For ScAlN2 (P4/mmm), we look for the biaxial strain in the (001) plane that gives a density of 4.203 g/cm³ (within 0.010 g/cm³). Calculations with LDA in SIESTA will tell us. Keep in mind that we cannot pick any setting we like. Runs exist for 0, +1.2, +2.4 and +3.6 % and nothing else.

The first run is at 0 %. It gives 4.272 g/cm³.

So far the value is too high. Since stretching a crystal usually lowers its density, the search moves to +1.2 %. That run gives 4.201 g/cm³.

The result lies within the tolerance. The search is over after two runs.

Between the runs, interpolation places exactly 4.203 g/cm³ near +1.17 %.